# Search among crystals that contain iodine for a specified Debye temperature

Target: a Debye temperature of 148.58 K, within 6.00 K, among 11 crystals that contain iodine. Each candidate is calculated in turn with PET-OMat-S in UPET. For guidance, the table gives the already known mean atomic mass of every candidate.

| candidate | mean atomic mass (u) |
|---|---|
| CuI (zinc blende) | 95.2 |
| TlGeI3 (cubic perovskite) | 131.5 |
| NaTiIN (R3m) | 52.9 |
| LiCuHgI4 (P222) | 111.2 |
| Na3CrI6 (P-31c) | 88.2 |
| Cd4Sb6ICl (C2) | 111.9 |
| Na3I2Br (P-6m2) | 67.1 |
| CsRbSnI6 (F-43m) | 122.1 |
| NaLaPI (P4/mmm) | 79.9 |
| Na4SrSe2I2 (P4/mmm) | 65.7 |
| CsRbICl (P4mm) | 95.2 |

Among crystals that contain iodine, a higher mean atomic mass has mostly gone with a lower Debye temperature in earlier results, and the search uses this as a guide.

The first candidate is NaTiIN, and its Debye temperature comes out as 321.07 K.

Next, Cd4Sb6ICl, picked for its higher mean atomic mass of 111.9 u because the last value was too high. It returns 147.67 K.

Target of 148.58 K met. This crystal is the one the search was after.